# Searching crystals of four elements for a target formation energy

The question is which of 12 crystals of four elements has a formation energy of −2.823 eV/atom, within 0.100 eV/atom. We calculate the formation energy one candidate at a time with SevenNet-l3i5 in SevenNet.

The mean nearest-neighbour distance for each candidate is already known from earlier calculations:

```
candidate    structure  mean nearest-neighbour distance (Å)
ScTaPb2S6         C2/m                                 2.56
TiTa2W2C5       I4/mmm                                 2.16
TaWMo2P4          Pmm2                                 2.45
ScGa2InSe6       P-3m1                                 2.59
TiAl5CoMo       P4/mmm                                 2.66
Li2AgSbBr6       Fm-3m                                 3.02
Ga4In2Sb5P          Pm                                 2.61
YNbSi2O8           I-4                                 1.75
MgCd2Hg3S6        P3m1                                 2.56
KLiTa2O6           R32                                 2.10
LaSn2PbO6          R32                                 2.21
LaHfNO2     I2_12_12_1                                 2.19
```

Earlier results for crystals of four elements show that a larger mean nearest-neighbour distance mostly goes with a higher formation energy. We use that to guide the choice. First up is MgCd2Hg3S6, with a formation energy of −0.511 eV/atom. Too high. Next is YNbSi2O8, whose mean nearest-neighbour distance is smaller at 1.75 Å, and it gives −2.797 eV/atom. So this is the one, and the search ends here.